The aim was to find the number of layers at which WS2 (P6_3/mmc) has a band gap of 1.36 eV, to within 0.05 eV, using PBE calculations in PySCF. The crystal structures had been relaxed beforehand with PBE+D3(BJ). Calculations are available only at 1, 2, 3 and 5 layers, so the answer is limited to these settings.

Starting at 3 layers, we obtain 1.17 eV.

Since the value is too low and one run cannot tell which way to go, we checked 2 layers as well and found 1.39 eV.

This lies within the tolerance around the target of 1.36 eV, so the search ends after two runs.